The biaxial strain in the (10-10) plane at which SiC (wurtzite) reaches a given density

At what biaxial strain in the (10-10) plane does the density of SiC (wurtzite) come to 3.10 g/cm³, within 0.01 g/cm³? This is answered by calculations with MEAM, carried out in LAMMPS 22 Jul 2025. Within this data set, results can only be looked up at -1.2, 0, +1.2 and +2.4 %.

Starting at 0 %, the calculation gives 3.22 g/cm³.

The current value is too high, and stretching a crystal usually lowers its density. The search therefore moves to +1.2 %, which gives 3.16 g/cm³.

The last two runs define a straight line that meets the target at about +2.4 %. The nearest setting available is +2.4 %, where the calculation gives 3.10 g/cm³.

The result is within the tolerance, so the search stops here.